For CdO (rock salt), the aim is a mean nearest-neighbour distance of 2.1106 Å, within 0.0100 Å. The share of Cd replaced by Mg is varied, and each setting is calculated with PBEsol in VASP. No settings other than 0, 25, 50, 75 and 100 % can be run.

The initial run is made at 25 % and gives 2.3133 Å. The value so far exceeds the target. To find the direction, a second run is made at 75 %, which gives 2.1978 Å.

The direction was correct, but the step was too short. The search continues at 100 %, which yields 2.1048 Å. With this value the target is reached within the tolerance. The search is complete. Between the runs, the value would equal 2.1106 Å at roughly 98.4 %.